**Picking out one of the crystals of two elements by its maximum zone-centre phonon frequency without LO shift**

Target: a maximum zone-centre phonon frequency without LO shift of 92.31 cm⁻¹, within 20.00 cm⁻¹, among 9 crystals of two elements. Each candidate is calculated separately with PBE+D3 in GPAW 26.7.0.

Here is the mean nearest-neighbour distance for each candidate, taken from earlier calculations.

```
candidate             mean nearest-neighbour distance (Å)
GaN (wurtzite)                                      1.980
Li2Te (antifluorite)                                2.775
Li2S (antifluorite)                                 2.437
Li2O (antifluorite)                                 1.991
GaS (P6_3/mmc)                                      2.360
Li2Se (antifluorite)                                2.557
SiC (zinc blende)                                   1.894
InSb (wurtzite)                                     2.835
InTe (rock salt)                                    3.109
```

The choice leans on earlier results for crystals of two elements, where a larger mean nearest-neighbour distance has mostly meant a lower maximum zone-centre phonon frequency without LO shift.

Starting with Li2Se, the calculated maximum zone-centre phonon frequency without LO shift is 362.15 cm⁻¹. The result is above the target, so the next candidate should have a larger mean nearest-neighbour distance. InSb has 2.835 Å and comes out at 173.06 cm⁻¹. That's too high, so next is a crystal with a larger mean nearest-neighbour distance: InTe, at 3.109 Å. It gives 81.24 cm⁻¹. So this crystal is the one, and no further candidates need checking.